Which of 11 crystals of space group P6_3/mmc has a maximum zone-centre phonon frequency without LO shift of 637 cm⁻¹, within 10 cm⁻¹? The maximum zone-centre phonon frequency without LO shift is calculated for one candidate at a time with PET-OMAD-S in UPET. From earlier calculations, the candidates have the following bulk moduli.

```
candidate  bulk modulus (GPa)
Ti3SiGe2                115.4
ScInO3                  159.3
Li3N                     70.3
InCuO2                  132.2
Na3P                     24.5
SrAl2P2                  64.7
KLiTe                    16.7
InAgO2                  120.5
BaLiAs                   36.5
Li9Ge4                   34.6
Ti3SiB2                 146.4
```

Candidates are selected according to a trend among crystals of space group P6_3/mmc: earlier results show that a higher bulk modulus mostly goes with a higher maximum zone-centre phonon frequency without LO shift.

Starting with Li3N, the result is 619 cm⁻¹. To raise the result, Ti3SiGe2, with a higher bulk modulus of 115.4 GPa, is calculated next: 377 cm⁻¹. The result for Ti3SiGe2 moved away from the target, against the rule of thumb, so bulk modulus is not the only factor. Since the value is too low, ScInO3 follows, with its higher bulk modulus of 159.3 GPa. The result is 633 cm⁻¹. The search ends here, as this crystal fulfils the requirement.